**A target effective electron mass among crystals of two elements**

Calculations with PBE in Elk 10.4.9 are run on one candidate at a time to find which of 8 crystals of two elements has an effective electron mass of 0.50 mₑ, within 0.02 mₑ. The crystal structures used here had already been relaxed with PBEsol before these calculations were run. Values of the band gap for all candidates, taken from earlier calculations, appear in the following table.

| candidate | structure | band gap (eV) |
|---|---|---|
| ZrSe2 | P4_2/nmc | 0.4 |
| CdSe | wurtzite | 0.7 |
| PbTe | rock salt | 0.7 |
| BaTe | rock salt | 1.6 |
| K3Bi | Fm-3m | 0.3 |
| SrF2 | fluorite | 7.1 |
| NaCl | rock salt | 5.2 |
| RbF | rock salt | 5.8 |

Among crystals of two elements, earlier results indicate that a larger band gap mostly goes with a larger effective electron mass, so the search was steered by the band gap of each candidate.

The first candidate is RbF, which gives 0.47 mₑ. The result is too low. A crystal with a larger band gap is chosen next, namely SrF2, with 7.1 eV, and the calculation gives 0.51 mₑ. That result matches the target of 0.50 mₑ, so this crystal is the one that was sought.